Tuning V3BiSb (R-3m) to a wanted density by varying the biaxial strain in the (0001) plane

We want the biaxial strain in the (0001) plane at which V3BiSb (R-3m) has a density of 9.03 g/cm³, give or take 0.01 g/cm³. The runs below use PBEsol in Quantum ESPRESSO. You can't pick an arbitrary value here. Runs are possible only at -0.5, 0, +0.5 and +1 %.

The run at 0 % is the starting point, and it yields 9.07 g/cm³. The value so far is too high. Since stretching a crystal usually lowers its density, the next setting to try is +1 %, and that gives 8.99 g/cm³.

A straight line through the last two runs reaches the target at about +0.50 %. The nearest available setting is +0.5 %, which gives 9.03 g/cm³. That meets the target within the tolerance, and the search ends here.